This memo tracks a search over 8 crystals that contain carbon. Target degree of spin polarisation near the Fermi level: 90 %, within 2 %. Runs use r2SCAN in the unnamed plane-wave code, one crystal at a time. Structures were not relaxed in these runs. They had been relaxed earlier with PBEsol. The table lists the known mean atomic mass of each candidate.

```
candidate,mean atomic mass (u)
CrMoCN (P3m1),43.5
ErNbC2 (R-3m),71.0
Mn4Co4CN (P4/mmm),48.2
Mn4Co4CO (P4/mmm),48.3
Fe4Co4CN (P4/mmm),48.5
Mn4Co4CS (P4/mmm),50.0
Co4Ni4CN (P4/mmm),49.7
EuZrC4 (C2/m),48.5
```

Earlier results on crystals that contain carbon are used here. In that group, the degree of spin polarisation near the Fermi level is mostly higher where the mean atomic mass is higher.

Run 1 is Mn4Co4CS. The degree of spin polarisation near the Fermi level comes out at 46 %. Below target. Next candidate: ErNbC2, whose mean atomic mass is higher at 71.0 u. Result: 90 %. This is the crystal that was looked for. The search ends after two runs.